## Finding a given longitudinal speed of sound among crystals that contain nitrogen

Which of 12 crystals that contain nitrogen has a longitudinal speed of sound of 6.273 km/s, within 0.100 km/s? The longitudinal speed of sound is calculated with PET-MAD-S 1.6 in UPET, one candidate at a time.

The table lists the mean atomic mass of each candidate, which is already known:

| candidate | structure | mean atomic mass (u) |
|---|---|---|
| Hf3Ti2N5 | C2/m | 70 |
| Al4P3N | P-43m | 27 |
| YSc2In2N5 | Imm2 | 48 |
| Ti4AlSiN2 | P-6m2 | 34 |
| WMo2N3 | C2/m | 70 |
| MgGeN2 | R-3m | 31 |
| Y2Sc4AlGaN8 | P1 | 35 |
| Nb2Mo2CN3 | P3m1 | 54 |
| NbMoN2 | P-31m | 54 |
| W2MoN3 | P-62m | 84 |
| Zr4Hf2CN5 | C2/m | 67 |
| YGaN2 | Cm | 47 |

The choice is guided by earlier results. For crystals that contain nitrogen, a higher mean atomic mass mostly means a lower longitudinal speed of sound.

First comes Y2Sc4AlGaN8. The calculated longitudinal speed of sound is 8.135 km/s. Too high. Next comes Hf3Ti2N5, whose mean atomic mass is higher at 70 u. Its result is 6.222 km/s. This crystal is the one we were looking for. The search ends after two runs.